### Adjusting biaxial strain in the (001) plane to reach a target mean nearest-neighbour distance in TiO2 (I4_1/amd)

The task is to find the biaxial strain in the (001) plane that brings the mean nearest-neighbour distance of TiO2 (I4_1/amd) to 1.9561 Å within 0.0030 Å. To this end, calculations were performed with PBEsol in VASP. Runs are possible at -2, -1, 0, +1 and +2 % and at no other settings.

The initial run was made at 0 % and produced 1.9299 Å. Because stretching a crystal usually moves its atoms apart, a value that is too low indicates which side of the range to pursue. The run at +2 % was chosen on that basis and yields 1.9580 Å. The result is within the tolerance, so no further runs are required.